### Finding the pressure that gives BaSc2TiO6 (R32) a chosen lattice parameter a

Runs with rigid-ion Morse in LAMMPS are used to find the pressure that brings the lattice parameter a of BaSc2TiO6 (R32) to 5.501 Å, within 0.005 Å. The choice is limited to 0, 2.5, 5 and 10 GPa, since runs are possible only there.

Starting at 2.5 GPa, the value is 5.572 Å.

5 GPa comes next and gives 5.546 Å. It was chosen because the value so far is too high and pressure usually shortens the lattice parameters.

Through the last two results, a straight line meets the target at about 9.3 GPa, so the next run is at 10 GPa. It gives 5.504 Å.

The search therefore ends, since the result is within the tolerance.

The following table gives every run in the sequence in which it was carried out.

```
pressure (GPa)  a (Å)
2.5             5.572
5               5.546
10              5.504
```